Target: a density of 7.737 g/cm³ for HfTi3C2N2 (Pmm2), within 0.010 g/cm³. Setting: strain along [010] under uniaxial stress. Method: PBEsol in VASP. The available settings are limited to -3, -1.5, 0, +1.5 and +3 %.

The first run, at 0 %, gives 7.601 g/cm³. The current value is too low. It is known that stretching a crystal usually lowers its density, so -3 % is the sensible next setting. It gives 7.744 g/cm³. This result is within tolerance, and the search is done.